Which of the crystals of space group P-3m1 meets a set degree of spin polarisation near the Fermi level

Target: a degree of spin polarisation near the Fermi level of 58.3 %, within 3.0 %, from a pool of 10 crystals of space group P-3m1. Each run covers one candidate, using PBE+D3(BJ) in GPAW 26.7.0.

From earlier calculations, the mean nearest-neighbour distance of every candidate is already known:

```
candidate,mean nearest-neighbour distance (Å)
VPtSe4,2.5141
VSnTe4,2.8294
ZrVO4,2.0358
VSnSe4,2.6121
Mn2Sb2Te5,2.8937
VTeS,2.4549
ZrVSe2S2,2.5287
VSn2Se6,2.6518
V2Se2S,2.2738
VSnSe2S2,2.5338
```

Guiding the search is a trend seen earlier in crystals of space group P-3m1, whose members with a larger mean nearest-neighbour distance mostly show a lower degree of spin polarisation near the Fermi level.

First up is VSnSe4: 70.0 %. Too high. Moving to a larger mean nearest-neighbour distance, we try VSn2Se6 (2.6518 Å) and get 69.3 %. With the result too high, we turn to VSnTe4, which has a larger mean nearest-neighbour distance (2.8294 Å). Result: 59.3 %. That matches the target of 58.3 %, and the search among crystals stops here.